Among 12 crystals that contain zinc, one with a band gap of 0.7 eV, within 0.1 eV, is sought. Candidates are calculated one at a time with revPBE in GPAW 26.7.0. All calculations use structures relaxed earlier with r2SCAN. Each candidate's mean atomic mass is known beforehand and listed below.

```json
[
  {"candidate": "MgZnCd2Se4 (Amm2)", "mean atomic mass (u)": 78.8},
  {"candidate": "Zn3SnTe4 (P4/mmm)", "mean atomic mass (u)": 103.2},
  {"candidate": "ZnCd2S3 (C2)", "mean atomic mass (u)": 64.4},
  {"candidate": "Zn2Hg3Te4Se (Imm2)", "mean atomic mass (u)": 132.2},
  {"candidate": "Zn3HgSe4 (Cm)", "mean atomic mass (u)": 89.1},
  {"candidate": "MgZn2CdS4 (Amm2)", "mean atomic mass (u)": 49.5},
  {"candidate": "K4ZnAsP (R3m)", "mean atomic mass (u)": 46.8},
  {"candidate": "CdZnS2 (P3m1)", "mean atomic mass (u)": 60.5},
  {"candidate": "Zn3HgTeSe3 (Cm)", "mean atomic mass (u)": 95.2},
  {"candidate": "Zn3HgTe4 (Cm)", "mean atomic mass (u)": 113.4},
  {"candidate": "Zn4Cd2SnPbTe8 (Pm)", "mean atomic mass (u)": 114.6},
  {"candidate": "Mg2ZnCd3Te6 (C222)", "mean atomic mass (u)": 101.4}
]
```

Among crystals that contain zinc, those with a higher mean atomic mass have mostly had a smaller band gap in earlier results, and the choice of candidates follows this. The search starts with CdZnS2, whose band gap comes out as 1.3 eV. Too high. Next is Zn3HgSe4, whose mean atomic mass is higher at 89.1 u, giving 0.6 eV. The result is within the tolerance, and this crystal is the one sought.